# Adjustment of thickness of a film with (11-20) faces to reach a set surface energy for ScAlN2 (P3m1)

The aim was to find the thickness of a film with (11-20) faces at which the surface energy of ScAlN2 (P3m1) reached 1.49 J/m², within 0.01 J/m². This was determined by calculations with PET-OMAD-S in UPET. At no setting other than 5, 6.7, 8.4 and 10 Å was a run possible.

A first calculation at 6.7 Å yielded 1.54 J/m². The value lay above the target. Since a single run gave no direction, a second was made at 5 Å, giving 1.66 J/m². That step had been in the wrong direction, and the search turned to 8.4 Å, where the result was 1.52 J/m². The direction was right but the step too short, and a run further on, at 10 Å, followed, giving 1.49 J/m². The target of 1.49 J/m² was thereby met within the tolerance, and the search ended after four runs.

The runs were entered in the following table in the order in which they were performed.

```
thickness (Å)  surface energy (J/m²)
6.7                             1.54
5                               1.66
8.4                             1.52
10                              1.49
```